### Finding the strain along [001] under uniaxial stress that gives HfSnS4 (C2/m) a target volume per atom

For HfSnS4 (C2/m), I searched for the strain along [001] under uniaxial stress that brings the volume per atom to 22.04 Å³ ± 0.02 Å³. All runs used PBE+D3(BJ) in VASP. I can only run calculations at the following settings: -3.6, -2.4, -1.2 and 0 %.

The first run, at 0 %, gave 22.28 Å³.

At this point the result is too high. I know that stretching a crystal usually gives it more volume, so the next setting to try is -2.4 %. It gave 22.03 Å³. At -2.4 % I obtained 22.03 Å³, which meets the target. In total I needed two runs.